Using r2SCAN in VASP 6.6.1, the surface energy of HfMoN2 (P-6m2) is calculated at several values of the thickness of a film with (11-20) faces until it comes to 2.38 J/m², within 0.01 J/m². The available settings are 4.4, 5.9, 7.3 and 8.8 Å. Runs at other values are not possible.

At 4.4 Å the result is 2.51 J/m².

First run: extreme setting, value too high. Only the settings on one side remain, so 7.3 Å comes next. Result: 2.38 J/m².

With this, the target 2.38 J/m² is met within the tolerance. The search is complete.